**Finding the strain along [100] under uniaxial stress that gives Si4GeC (Imm2) the wanted volume per atom**

For Si4GeC (Imm2), the task is to tune the strain along [100] under uniaxial stress until the volume per atom is 16.430 Å³ to within 0.020 Å³. The calculations were done with PBEsol in VASP. Only -3, -1.5, 0, +1.5 and +3 % are available as settings for the runs, so intermediate values can't be checked directly.

The first setting tried is +3 %, which gives 16.875 Å³.

The current value is too high, and stretching a crystal usually gives it more volume. That makes +1.5 % the sensible next step. It gave 16.770 Å³.

From the last two runs, a linear estimate gives about -3.4 %. The next run is at -3 %, the closest setting available, and it gives 16.428 Å³.

This one is inside the tolerance, which ends the search.